# Which of the crystals that contain lead has the wanted effective electron mass

The question is which of 12 crystals that contain lead has an effective electron mass of 1.19 mₑ, within 0.01 mₑ. I calculate the effective electron mass with PBEsol in VASP 6.6.1, one candidate at a time. Here is the band gap for each candidate, as known from earlier calculations.

| candidate | structure | band gap (eV) |
|---|---|---|
| Sn2Pb4P2O13 | Imm2 | 0.85 |
| CaLiNbPbO6 | F-43m | 2.05 |
| HfZn2PbO6 | R3 | 1.50 |
| ScPb2BiO6 | Fm-3m | 1.94 |
| Zr3HfPb4O12 | I4mm | 2.13 |
| MgCdGePbO6 | R3 | 0.57 |
| Zn3Pb5O8 | Imm2 | 1.59 |
| ZrTiSnPb3O9 | Cm | 2.51 |
| SrCaHfPbO6 | F-43m | 2.64 |
| CaLi4Ta4PbO14 | Cmmm | 2.09 |
| CaPbC2O6 | R-3 | 4.02 |
| ZrPb2O4 | I4/mmm | 1.81 |

The choice follows a trend from earlier results for crystals that contain lead: a larger band gap mostly comes with a larger effective electron mass.

CaLi4Ta4PbO14 goes first, at 0.43 mₑ. That is too low, so I take a crystal with a larger band gap next: CaPbC2O6, whose band gap is 4.02 eV. It gives 1.19 mₑ. It falls within the tolerance, so this crystal is the one, found after two runs.